## Finding the pressure that gives AlPd (CsCl type) a chosen lattice parameter a

The task is to find the pressure at which AlPd (CsCl type) has a lattice parameter a of 3.027 Å. A deviation of 0.005 Å is allowed. Each run uses rSCAN in GPAW. Only a fixed set of settings is available. These are 0, 5, 10 and 20 GPa.

The first setting tried is 0 GPa. It yields 3.055 Å. Our value is too high. It is known that pressure usually shortens the lattice parameters. This points to 5 GPa as the next setting. With 5 GPa, the value is 3.026 Å. The tolerance is met. The search took two runs in total. The runs can be interpolated. Exactly 3.027 Å then corresponds to about 4.83 GPa.